This experiment searches 8 crystals that contain nickel for a mean nearest-neighbour distance of 2.0383 Å, with a tolerance of 0.0070 Å. The mean nearest-neighbour distance of each candidate is obtained separately with SevenNet-0 in SevenNet. Below is the known mean atomic mass of every candidate.

| candidate | mean atomic mass (u) |
|---|---|
| Ni3Cu (Cu3Au type) | 60 |
| Y2TiNiO6 (P2_1/c) | 38 |
| NiAuSn8 (C222) | 121 |
| NiIrSiGe (P4mm) | 88 |
| NiPtSi2 (Pmn2_1) | 77 |
| Hf4Ni4Si3Pb (P-43m) | 103 |
| Fe4Ni3Pt (C2/m) | 74 |
| Al4NiIr2Ru (R-3m) | 82 |

Earlier work on crystals that contain nickel shows that a higher mean atomic mass is mostly found together with a larger mean nearest-neighbour distance, and this is used to direct the search. Candidate 1: NiIrSiGe. Result: 2.4572 Å. This is too high, so a crystal with a lower mean atomic mass is taken next: Y2TiNiO6, with 38 u. It gives 2.0387 Å. The result matches the target of 2.0383 Å, so this crystal is the one looked for, found after two runs.